**Searching point defects in crystals that contain antimony for a target change in volume per atom**

We seek a crystal among 11 point defects in crystals that contain antimony with a change in volume per atom of -0.8 %, within 0.1 %. The change in volume per atom is computed for one candidate at a time. The calculations use rVV10 in the unnamed plane-wave code. From earlier calculations we have the following distances to the site's neighbours.

```json
[
  {"candidate": "Sb2S3", "crystal structure": "Pnma", "defect": "Ni-doped, cell of 40 atoms", "mean distance to neighbours (Å)": 2.339},
  {"candidate": "GeSb4Te6S", "crystal structure": "P-3m1", "defect": "Hg-doped, cell of 48 atoms", "mean distance to neighbours (Å)": 3.146},
  {"candidate": "GaGe2SbTe4Se", "crystal structure": "P3m1", "defect": "Bi-doped, cell of 36 atoms", "mean distance to neighbours (Å)": 3.168},
  {"candidate": "Bi3SbTe5Se", "crystal structure": "Cm", "defect": "Ge-doped, cell of 40 atoms", "mean distance to neighbours (Å)": 3.073},
  {"candidate": "BiSbTeSe2", "crystal structure": "R3m", "defect": "P-doped, cell of 35 atoms", "mean distance to neighbours (Å)": 3.070},
  {"candidate": "GaGe2SbTe5", "crystal structure": "P3m1", "defect": "Sn-doped, cell of 36 atoms", "mean distance to neighbours (Å)": 3.159},
  {"candidate": "Sb8Se3", "crystal structure": "R-3m", "defect": "S-doped, cell of 33 atoms", "mean distance to neighbours (Å)": 2.772},
  {"candidate": "GeSb2Te2Se2", "crystal structure": "R3m", "defect": "25% As", "mean distance to neighbours (Å)": 2.793},
  {"candidate": "Ge3Sb2Se6", "crystal structure": "R3m", "defect": "25% Si", "mean distance to neighbours (Å)": 2.775},
  {"candidate": "Ga2GeSb2Te7", "crystal structure": "P3m1", "defect": "Pb-doped, cell of 48 atoms", "mean distance to neighbours (Å)": 3.181},
  {"candidate": "NbSbS4", "crystal structure": "P-6m2", "defect": "25% Ge", "mean distance to neighbours (Å)": 2.545}
]
```

Earlier results for point defects in crystals that contain antimony show a pattern. Those with a larger distance to the site's neighbours mostly have a larger change in volume per atom. This guides the choice.

1. Sn-doped GaGe2SbTe5 is calculated first. Its change in volume per atom is -0.2 %.
2. The result lies above the target. So we move to a smaller distance to the site's neighbours. P-doped BiSbTeSe2, with 3.070 Å, gives -1.2 %.
3. A linear estimate asks for a distance to the site's neighbours of about 3.106 Å. Of the remaining crystals, Ge-doped Bi3SbTe5Se is nearest, with 3.073 Å. This gives -0.8 %.

This crystal is the one we were looking for. The search ends.